This section finds the pressure that gives GaAlAs2 (P-4m2) a band gap of 1.102 eV, within 0.007 eV. All runs used PBEsol as implemented in GPAW. Only 0, 1, 2 and 3 GPa are available as settings for the runs.

We started at 1 GPa. This gives 1.058 eV. This is too low. To find the direction, we made a second run at 2 GPa, which gives 1.097 eV. This is within the tolerance, and the search ends.